The goal is a volume per atom of 24.27 Å³ for ZrSnSe3S (P3m1), with a tolerance of 0.07 Å³, and the setting we vary is the biaxial strain in the (0001) plane. Each run is a PBE+D3(BJ) calculation in VASP. We can only run the calculation at a fixed set of settings, namely -1, 0, +1 and +2 %.

Our first setting is −1 %, and it gives 24.08 Å³. The value so far is too low. We know that stretching a crystal usually gives it more volume, so the next setting should lie on the side that corrects this. That points to +1 %, which gives 24.78 Å³. A linear estimate from the last two points puts the target near −0.5 %. So we go to 0 %, the closest available setting, and get 24.43 Å³. The search stops with no setting found. The two neighbours −1 % and 0 % bracket the target, 24.27 Å³, but both results are outside the tolerance. We report 0 % as the closest, at 24.43 Å³, and note that a straight line between the two results reaches the target at about −0.5 %.